# Searching crystals of four elements for a target longitudinal speed of sound

The target is a longitudinal speed of sound of 5.392 km/s, with a tolerance of 0.100 km/s, among 15 crystals of four elements. Each candidate is calculated in turn with MACE-MPA-0 in MACE. Each candidate's mean nearest-neighbour distance comes from earlier calculations and is shown in the following table.

| candidate | mean nearest-neighbour distance (Å) |
|---|---|
| MnCoNiPt (Pmmm) | 2.63 |
| Mg2Ge2AsP3 (C2) | 2.41 |
| ZrSnPb2Se6 (Cm) | 2.64 |
| AlGa3Sb2P2 (Amm2) | 2.47 |
| Al3In3As2N4 (P3m1) | 2.13 |
| Zn4Te2SeS (P2/m) | 2.69 |
| Si2CSO (Cc) | 1.79 |
| HfTiV2O8 (Pm) | 1.84 |
| K2TlBi3S6 (C2/m) | 2.96 |
| La2LuYO6 (Pm) | 2.29 |
| ZnCdSeO (I2_12_12_1) | 2.20 |
| NbCrW2C4 (Pmm2) | 2.16 |
| SiGe2SnO8 (Pmmn) | 1.86 |
| ZrTiPb2O6 (Amm2) | 2.03 |
| YScInN3 (I4mm) | 2.27 |

Among crystals of four elements, a larger mean nearest-neighbour distance has mostly gone with a lower longitudinal speed of sound in earlier results, and the search uses this as a guide.

First in line is K2TlBi3S6, with a longitudinal speed of sound of 3.421 km/s. Since the value is below the target, a candidate with a smaller mean nearest-neighbour distance is chosen: MnCoNiPt, at 2.63 Å. Its result is 5.340 km/s. That makes it the crystal sought, and the search stops after two runs.